Identification among crystals of space group P-4m2 of a crystal with a given lattice parameter a

The question addressed here is which of 15 crystals of space group P-4m2 reaches a lattice parameter a of 4.010 Å, with a tolerance of 0.050 Å. It is answered by calculating the lattice parameter a with revPBE in GPAW, candidate by candidate.

For all candidates, the mean atomic mass is available in advance, as shown below.

```
candidate  mean atomic mass (u)
SiGe2Sn                   73.01
ScGaN2                    35.67
HfGeO4                    52.52
Si3Ge                     39.22
Al2AsP                    39.96
AlInBi2                  139.94
CdZnS2                    60.48
AlBiSb2                  119.87
LiInTe2                   94.24
InBAs2                    68.87
Si11Ge                    31.80
ZrHfO4                    55.62
Cd2TeSe                  107.85
Si3Pb                     72.86
Ge6SnPb5                 132.54
```

Among crystals of space group P-4m2, earlier results indicate that a higher mean atomic mass mostly goes with a larger lattice parameter a. The choice of candidates follows this trend.

The initial calculation, for SiGe2Sn, returns 4.187 Å. Too high, so CdZnS2 is tried next, with a lower mean atomic mass of 60.48 u. Its result is 4.032 Å. This is close enough to the target of 4.010 Å, and the search concludes with this crystal after two runs.